Which of 14 crystals that contain silicon has a volume per atom of 14.7 Å³, within 0.6 Å³? The volume per atom is calculated for one candidate at a time. The calculations use PBEsol in VASP.

The mean atomic mass is already available for all candidates. The table gives it.

```
candidate	mean atomic mass (u)
Nb3Si4Ge2C5 (Cm)	42.60
Ni2Ir2SiGe (P4mm)	100.42
Si5Sn (Imm2)	43.19
TiSiC2 (Pmm2)	24.99
CdSiBi2 (P-4m2)	139.61
Si4GeC5 (Cm)	24.50
CoSi2 (CdI2 type)	38.37
NbSi2Ge2C (Imm2)	51.06
HfNiIr2Si4 (Pm)	91.75
KSiAsO (R3m)	39.53
Si3Sn3N8 (Imm2)	39.46
Co6Ni2SiGe3 (P3m1)	59.75
SiGe3Sn2N8 (R-3m)	42.53
NiPd6PtSi4Ge4 (Cm)	80.95
```

For crystals that contain silicon, earlier results link two properties. When the mean atomic mass is higher, the volume per atom is mostly larger. The search follows this trend.

Co6Ni2SiGe3 is calculated first. The result is 11.0 Å³. Too low. The next candidate needs a higher mean atomic mass. That is NiPd6PtSi4Ge4, at 80.95 u. Its result is 14.9 Å³. The search ends here. This crystal is the one sought.